# Matching a wanted ionisation energy across films that contain nitrogen

Which of 12 films that contain nitrogen has an ionisation energy of 6.401 eV, within 0.080 eV? We calculate the ionisation energy for one candidate at a time, with PBE in GPAW. PBEsol provides the relaxed structures. The calculations here start from them. Here is the band gap of each candidate, as known from earlier calculations.

| candidate | crystal structure | film | band gap (eV) |
|---|---|---|---|
| Cd3Hg2Ge5N10(11-20) | – | 8 Å, Hg at the surface | 0.327 |
| Si2CN4(100) | Aea2 | 11.0 Å | 3.683 |
| GaInSbN(11-20) | P3m1 | 7.7 Å | 0.212 |
| AlGaAsN(11-20) | R3m | 5.3 Å | 0.519 |
| Si4SbN3O2(110) | – | 9 Å, Sb at the surface | 0.680 |
| Sc2GaN3(10-10) | P-3m1 | 10.8 Å | 1.091 |
| InAlN2(11-20) | R3m | 6.6 Å | 1.060 |
| AlBN2(11-20) | – | 7 Å, Al at the surface | 2.455 |
| InN(10-10) | wurtzite | 9.2 Å | 0.333 |
| Si3N4(0001) | – | 7 Å, N at the surface | 1.837 |
| BN(10-10) | wurtzite | 11.0 Å | 3.831 |
| B3P2N(110) | – | 10 Å, N at the surface | 0.698 |

Earlier data on films that contain nitrogen show a trend. Those with a larger band gap mostly also have a higher ionisation energy. We let this trend guide the search. The search begins with AlGaAsN(11-20), at an ionisation energy of 4.718 eV. This is too low. So we pick a crystal with a larger band gap: Si2CN4(100), with 3.683 eV. It gives 6.386 eV. So this crystal is the one we want. The search ends.